Which of 10 crystals that contain tin has a transverse speed of sound of 0.810 km/s, within 0.080 km/s? We compute the transverse speed of sound one candidate at a time with MACE-MPA-0 in MACE 0.3.16.

The known mean atomic mass of each candidate:

\begin{tabular}{lrr}
\hline
candidate & structure & mean atomic mass (u) \\
\hline
In2Au2Sn & P-3m1 & 148 \\
NaSrSn2O6 & Cmmm & 44 \\
GeSnS4 & P222\_1 & 53 \\
Ag2PdSn & Pm & 110 \\
Zn4SiSnO8 & I-4 & 38 \\
Cu3Au5Sn8 & C2/m & 133 \\
Mg8Si2GeSn & I4/mmm & 37 \\
GaSn11 & Cm & 115 \\
SiGe5Sn4 & Imm2 & 87 \\
SnSiO4 & F-43m & 35 \\
\hline
\end{tabular}

Among crystals that contain tin, a higher mean atomic mass has mostly gone with a lower transverse speed of sound in earlier results. The choice follows this.

We start with GeSnS4, which gives 1.903 km/s.

Too high. Next is Ag2PdSn, with the higher mean atomic mass of 110 u, giving 1.435 km/s.

Above the target, hence Cu3Au5Sn8 next, whose mean atomic mass of 133 u is higher. Result: 1.377 km/s.

Since the value is too high, we pick In2Au2Sn with its higher mean atomic mass (148 u) and obtain 0.828 km/s.

That is within tolerance. This crystal is the one looked for, and the search ends.